Setting the pressure to hit a target mean nearest-neighbour distance for GaN (wurtzite)

I looked for the pressure at which GaN (wurtzite) has a mean nearest-neighbour distance of 1.9265 Å, within 0.0010 Å. The runs used Tersoff in LAMMPS. Keep in mind that the settings are limited to 0, 2.5, 5, 7.5 and 10 GPa.

The first run, at 0 GPa, gave 1.9479 Å. We are too high at this point. It is known that pressure usually brings the atoms closer together. That points to 2.5 GPa, which gives 1.9403 Å.

From the last two runs, a linear estimate gives roughly 7.0 GPa. So I ran 7.5 GPa, the nearest setting. That gave 1.9264 Å. This lies within the tolerance of the target. The search took three runs.